**Biaxial strain in the (010) plane as a means of setting the volume per atom of LuVIn (Fmm2)**

The question addressed here is what biaxial strain in the (010) plane gives LuVIn (Fmm2) a volume per atom of 21.972 Å³, within 0.040 Å³. It is answered by a sequence of MACE-MPA-0 calculations in MACE. Calculations are available only at the following settings: -1.5, -0.75, 0, +0.75 and +1.5 %.

The initial setting is -0.75 %, and the corresponding result is 21.311 Å³. So far the result is too low. It is known that stretching a crystal usually gives it more volume. The search therefore moves to 0 %, which yields 21.533 Å³. A linear estimate based on the last two results places the target near +1.48 %. The closest setting that can be used is +1.5 %, and it yields 21.961 Å³. The result is within the tolerance, so no further run is needed. In total, three runs were made.